### YN (rock salt): finding the uniaxial strain along z that gives the wanted shortest interatomic distance

The task is to find the uniaxial strain along z that brings the shortest interatomic distance of YN (rock salt) to 2.400 Å, within 0.004 Å. Calculations with r2SCAN in the unnamed code answer it. We restrict the search to -3, -2.5, -2, -1.5, -1 and 0 %, since the setup allows runs at these settings only.

At 0 %, the first calculation yields 2.448 Å. The current value is too high, and stretching a crystal usually moves its atoms apart. The next run therefore uses -1.5 % and returns 2.411 Å.

A straight line through the last two runs reaches the target at about -1.95 %. The nearest available setting is -2 %, and it gives 2.399 Å. This lies within the tolerance, and the search closes after three runs.

The table below lists all runs described above, in the order in which we made them.

| strain (%) | shortest distance (Å) |
|---|---|
| 0 | 2.448 |
| -1.5 | 2.411 |
| -2 | 2.399 |